Matching a wanted band gap within a set of crystals of space group R3m

We now ask which of 12 crystals of space group R3m has a band gap of 0.8 eV, within 0.1 eV. The band gap is calculated with HSE03 in VASP 6.6.1, one candidate at a time. The crystal structures were not relaxed with the same method. That step had already been done with PBE. We already know the mean atomic mass of each crystal, and the table gives these values.

| candidate | mean atomic mass (u) |
|---|---|
| BaTiO3 | 46.6 |
| LiCuHBr | 37.8 |
| AlIn3N4 | 53.4 |
| BeSiAs2 | 46.7 |
| HgPbTe2 | 165.7 |
| CdHgTeSe | 129.9 |
| ZnSiN2 | 30.4 |
| Si3Sn | 50.7 |
| Ga3B2P5 | 38.6 |
| Mg2Hg3Te4Se | 124.0 |
| ZnPbTe2 | 131.9 |
| Ga3Sb2P5 | 60.8 |

For crystals of space group R3m, earlier results suggest a simple trend: the mean atomic mass and the band gap tend to move in opposite directions, so a higher mean atomic mass mostly means a smaller band gap. We let this trend guide the search. The calculation for CdHgTeSe comes first and gives 0.0 eV. That lies below the target, so we look for a lower mean atomic mass. The choice is Mg2Hg3Te4Se, whose mean atomic mass is 124.0 u, and the result is 0.0 eV. The result is below the target. We therefore choose a candidate with a lower mean atomic mass, namely Ga3Sb2P5 at 60.8 u, and obtain 0.4 eV. We are below the target, and a crystal with a lower mean atomic mass comes next: BaTiO3, at 46.6 u. Its result is 3.8 eV. A linear estimate gives a mean atomic mass of about 59.1 u. Among the remaining candidates, AlIn3N4 comes closest at 53.4 u. It gives 0.8 eV. That matches the target of 0.8 eV, so this is the crystal we wanted, and the search is complete after five runs.